Volume per atom of NaN3 (R-3m) and the pressure required for a given value

At what pressure does the volume per atom of NaN3 (R-3m) reach 12.248 Å³, within 0.100 Å³? Calculations with PBEsol in VASP are used to answer this. Calculations are available at the following settings only: 0, 1.5, 3 and 6 GPa.

Starting at 0 GPa, one obtains 14.566 Å³. The search has so far produced a value that is too high. Because pressure lowers the volume per atom, it proceeds to 3 GPa, where the result is 13.167 Å³. The straight line through the two most recent results meets the target at about 5.0 GPa. The nearest possible setting is 6 GPa, and it gives 12.273 Å³. This falls within the tolerance of the target, so the search ends.